The task is to find, among 11 crystals of four elements, one with a band gap of 1.5 eV ± 0.1 eV. Candidates are calculated one by one with LDA in GPAW with local orbitals. The structures were relaxed with PBEsol before these calculations. For all candidates the mean atomic mass is known in advance.

| candidate | mean atomic mass (u) |
|---|---|
| CsNaPb2I6 (P4/mmm) | 133 |
| MgGaInTe4 (I-4) | 103 |
| BeCd2PbSe4 (Pmm2) | 95 |
| Li2TaSbO6 (R3) | 41 |
| Al3Ga2InP6 (Pm) | 43 |
| Si2GeSnO8 (P-1) | 31 |
| GaInSbAs (P2) | 95 |
| LiMgPtSn (F-43m) | 86 |
| GaIn2BAs4 (Pm) | 76 |
| GaTlTeSe (P4mm) | 120 |
| ScAlIn2O6 (R3) | 40 |

The candidates are crystals of four elements. In earlier results for such crystals, a higher mean atomic mass mostly went with a smaller band gap. This rule guides the search.

The first candidate is GaInSbAs. Its band gap comes out at 0.0 eV. That is too low. The next candidate has a lower mean atomic mass. It is Li2TaSbO6, at 41 u, and it gives 2.9 eV. A linear estimate from the last two results gives a mean atomic mass of about 67 u. The nearest remaining candidate is GaIn2BAs4, with 76 u. Its result is 0.0 eV. The result is below the target, so a crystal with a lower mean atomic mass comes next. This is Al3Ga2InP6, with 43 u. Its result is 1.4 eV. This crystal meets the target of 1.5 eV. The search stops here.